# Searching crystals of space group R3m for a target longitudinal speed of sound

To determine which of 10 crystals of space group R3m has a longitudinal speed of sound of 3.707 km/s (tolerance 0.070 km/s), successive PET-OMat-S calculations were performed in UPET, one candidate at a time.

The following table gives the known mean atomic mass of each candidate.

| candidate | mean atomic mass (u) |
|---|---|
| ZnInAsSe | 83.52 |
| Ti4NiPt3Ge4 | 93.83 |
| NiAgAsI | 92.10 |
| Mg2Zn5CdTe8 | 94.30 |
| Mg5Te4S | 66.40 |
| Cd5Se4S | 91.00 |
| Zn3Hg2Se3S2 | 89.84 |
| MgHgTeSe | 107.87 |
| Al3Ga4As7 | 63.16 |
| Zn7Te5Se2 | 89.54 |

For crystals of space group R3m, previous calculations indicate that those with a higher mean atomic mass mostly have a lower longitudinal speed of sound, and the next candidate was chosen on this basis. The search started with MgHgTeSe, yielding 3.163 km/s. To raise the value, a candidate with a lower mean atomic mass was selected. Mg2Zn5CdTe8, with 94.30 u, gave 3.526 km/s. A linear estimate based on the two latest results puts the target near a mean atomic mass of 87.53 u. The nearest remaining candidate is Zn7Te5Se2, with 89.54 u, which yielded 3.702 km/s. As the value lies within the tolerance, this is the crystal sought, found after three runs.